# Selection of a crystal with a target effective hole mass from crystals that contain zinc

Calculations with WC in GPAW are used to identify which of 8 crystals that contain zinc has an effective hole mass of 0.240 mₑ, within 0.020 mₑ. The candidates are treated one at a time. The crystal structures used here had previously been relaxed with PBE. The table below gives, for each candidate, the minimum direct gap from earlier calculations.

| candidate | minimum direct gap (eV) |
|---|---|
| ZnCd4HgS6 (Cm) | 0.7 |
| Mg3Zn2Be3S8 (C2/m) | 1.8 |
| ZnPbSeS (P3m1) | 0.9 |
| ZnCdTe2 (R3m) | 0.5 |
| Zn4Te3Se (P3m1) | 0.5 |
| CdZnS2 (P3m1) | 1.1 |
| ZnGeCl6 (R-3) | 1.3 |
| ZnSe (wurtzite) | 1.0 |

Among crystals that contain zinc, a larger minimum direct gap has mostly gone with a larger effective hole mass in earlier results, and the search makes use of this.

The first crystal calculated is ZnPbSeS, with the result 0.786 mₑ.

The result lies above the target. Moving to a smaller minimum direct gap, the next candidate is ZnCdTe2, at 0.5 eV, and it gives 0.131 mₑ.

The result lies below the target. Moving to a larger minimum direct gap, the next candidate is ZnCd4HgS6, at 0.7 eV, and it gives 0.221 mₑ.

Having reached the target after three runs, the search ends with this crystal.